Using MACE-MPA-0 in MACE 0.3.16, I searched for the share of In replaced by Al at which GaInSb2 (P3m1) has a lattice parameter a of 4.48 Å, with a tolerance of 0.01 Å. The calculations were limited to the settings 0, 33.3, 66.7 and 100 %. Any answer therefore refers to one of these values rather than to a point in between.

A first run was made at 66.7 %, and the result is 4.44 Å. This is too low. One result is not enough to tell which way to move, so a second run was done at 33.3 %, and it gives 4.48 Å. As this falls within the tolerance, no further runs were needed.